The ionisation energy is to be calculated, candidate by candidate, for 10 films that contain sulfur until one matches 4.2 eV within 0.1 eV. All runs use LDA in CP2K 2026.2.

The table lists the band gap for every candidate, taken from previous calculations.

```json
[
  {"candidate": "SnPb2S3(001)", "crystal structure": "Immm", "film": "12.4 Å", "band gap (eV)": 0.45},
  {"candidate": "Cu6Ag2SO3(0001)", "crystal structure": "–", "film": "12 Å, S at the surface", "band gap (eV)": 0.97},
  {"candidate": "HgSO4(100)", "crystal structure": "Pmn2_1", "film": "9.8 Å", "band gap (eV)": 1.32},
  {"candidate": "CaSO4(100)", "crystal structure": "Cmcm", "film": "3.5 Å", "band gap (eV)": 5.06},
  {"candidate": "Ge2TeS(010)", "crystal structure": "Cm", "film": "6.0 Å", "band gap (eV)": 0.65},
  {"candidate": "MgZnSeS(11-20)", "crystal structure": "P3m1", "film": "8.1 Å", "band gap (eV)": 2.53},
  {"candidate": "K3S2Cl3O7(010)", "crystal structure": "–", "film": "8 Å, S at the surface", "band gap (eV)": 3.34},
  {"candidate": "Hg2TeS(11-20)", "crystal structure": "R3m", "film": "6.6 Å", "band gap (eV)": 0.81},
  {"candidate": "Sn2SeS(100)", "crystal structure": "Pmn2_1", "film": "4.1 Å", "band gap (eV)": 0.69},
  {"candidate": "GaInSeS(100)", "crystal structure": "Pmn2_1", "film": "5.8 Å", "band gap (eV)": 0.60}
]
```

Prior data on films that contain sulfur link a larger band gap with a higher ionisation energy in most cases. This relation directs the search.

We start with K3S2Cl3O7(010), which gives 6.1 eV.

Since the value lies above the target, we choose Sn2SeS(100), a crystal with a smaller band gap (0.69 eV). It returns 5.0 eV.

To lower the result, the search moves to a smaller band gap with SnPb2S3(001) (0.45 eV), which gives 4.2 eV.

After three runs, this crystal is identified as the one sought.